The task is to find a crystal with a maximum zone-centre phonon frequency without LO shift of 658.22 cm⁻¹, within 20.00 cm⁻¹, among 12 crystals of space group I4mm. Each candidate is calculated separately with PET-OMat-S in UPET. The table below lists the mean atomic masses of the candidates, which are already known.

```
candidate,mean atomic mass (u)
HfTiCu2Ge2,83
CoNiPt,104
VW2Si5Ge,70
Ti2VCN2,31
Fe2Co3Ni2,58
Sr3TiMoO7,43
Al6CoCuMo,42
TiCu2AgW,93
HfTaNbN3,82
HfTaWC3,97
NaLiGaH2,20
LaNi2SnPb,116
```

Among crystals of space group I4mm, a higher mean atomic mass has in earlier results mostly gone together with a lower maximum zone-centre phonon frequency without LO shift. The search draws on this tendency.

1. The search starts with TiCu2AgW. The result is 231.14 cm⁻¹.
2. This is too low, so a crystal with a lower mean atomic mass comes next. It is Sr3TiMoO7, with a mean atomic mass of 43 u, and it gives 624.06 cm⁻¹.
3. The last two results define a straight line. It reaches the target at a mean atomic mass of roughly 39 u, so Al6CoCuMo, at 42 u, is next. Its value is 339.34 cm⁻¹.
4. For Al6CoCuMo, the value moved the wrong way. So the mean atomic mass does not decide the matter alone. The search proceeds. The next candidate, NaLiGaH2, has a lower mean atomic mass of 20 u, since the last result was too low. It gives 1138.18 cm⁻¹.
5. Through the two latest results we draw a straight line, which meets the target near a mean atomic mass of 33 u. We take Ti2VCN2, with 31 u, and obtain 644.37 cm⁻¹.

This lies within the tolerance. This crystal is the one that was sought.